### Which of the crystals of space group Aem2 has the wanted band gap

Goal: a band gap of 2.713 eV, within 0.100 eV. Candidates: 10 crystals of space group Aem2. Method: HSE06 in VASP, one candidate per run. Relaxation of the structures was done earlier, with PBEsol. For every candidate, the mean atomic mass is already available:

```
candidate	mean atomic mass (u)
MgAg2GeS4	55.11
CaZrTiPbO6	48.24
Cd2GeSnP4	67.51
Mg2SiSnN4	31.43
Ga2HgS4	66.90
CdGeAs2	83.72
CaCu2GeTe4	93.77
CuAg2AsSe4	83.76
GaInHgTe4	127.93
ZnAg2SnS4	66.01
```

We choose by mean atomic mass. For crystals of space group Aem2, a higher mean atomic mass has mostly gone with a smaller band gap.

Start with CaCu2GeTe4. The result is 0.000 eV. The value is too low. A lower mean atomic mass should help, so we try Mg2SiSnN4 (31.43 u). It gives 2.694 eV. This crystal fits. The search stops here.